At which share of In replaced by Sc does the lattice parameter a of AlGaIn2O6 (R3) reach 5.1834 Å, within 0.0050 Å? This is answered by calculations with MACE-MPA-0+D3(BJ) in MACE. The possible settings for a run are limited to 0, 25, 50, 75 and 100 %, so the answer has to be found among these values.

At 100 %, the starting point, the calculation gives 5.1326 Å.

At the outer end of the range, the first run fell short of the target. This leaves one direction open, and the protocol continues with 75 %. The value obtained there is 5.1584 Å.

A linear estimate from the last two points puts the target near 51 %, so the run is made at 50 %, the closest setting available, and gives 5.1817 Å.

That is within the tolerance, and no further run is needed.